**Screening films with (100) faces that contain silicon for a target maximum atomic spin moment**

Among 11 films with (100) faces that contain silicon, the aim is to find a crystal with a maximum atomic spin moment of 1.18 μB, within 0.05 μB. Each candidate is calculated in turn, using r2SCAN in the unnamed code. Structural relaxation was carried out earlier with PBEsol, and the relaxed structures served as input for these calculations. As a starting point, the workflow draws on earlier calculations of the density of states near the Fermi level, listed here for every candidate.

```
candidate            crystal structure                     film  DOS within 0.2 eV of the Fermi level (states/eV per atom)
ZrTiCoSi2(100)                   I-4m2                    5.6 Å                                                        0.5
Co2Si(100)                        Pnma                    4.8 Å                                                        0.7
FeMoSi2(100)                      P2_1                    9.3 Å                                                        0.6
Co3PdRu3Si3Ge2(100)                  –  14 Å, Pd at the surface                                                        0.4
ThFe2SiC(100)                     Cmcm                    7.7 Å                                                        0.6
Co3Ru3Si3Ge2Pb(100)                  –  14 Å, Pb at the surface                                                        0.5
ThCo2Si2(100)                   I4/mmm                    8.0 Å                                                        0.5
CoRuSiGe(100)                     P2_1                    4.6 Å                                                        0.7
Co5Si3Ge2(100)                    C2/m                   17.9 Å                                                        0.4
ThFe2Si2(100)                   I4/mmm                    6.0 Å                                                        0.7
YMnSi(100)                      P4/nmm                    9.7 Å                                                        0.6
```

In earlier results for films with (100) faces that contain silicon, crystals whose density of states near the Fermi level is higher mostly have a maximum atomic spin moment that is larger, which serves as a guide for the selection.

1. For ThFe2SiC(100), the first crystal calculated, the maximum atomic spin moment is 1.78 μB.
2. Since the result lies above the target, a crystal with a lower density of states near the Fermi level is taken next: ZrTiCoSi2(100), at 0.5 states/eV per atom, which gives 1.21 μB.

The result matches the target of 1.18 μB within the tolerance, so the search stops with this crystal.